Using PBE in Quantum ESPRESSO, we search for the biaxial strain in the (0001) plane that brings the volume per atom of ScInN2 (R-3m) to 12.40 Å³, accepting any result within 0.01 Å³. The calculations can be done at -0.5, 0, +0.5 and +1 % and at no other settings.

The first run, at 0 %, gives 12.21 Å³.

Our current value was too low. Physics helps here: stretching a crystal usually gives it more volume. That fixes the side of the next setting, +1 %, and the run there gave 12.40 Å³.

The value is within the tolerance, and we stopped the search at this point, after two runs in total.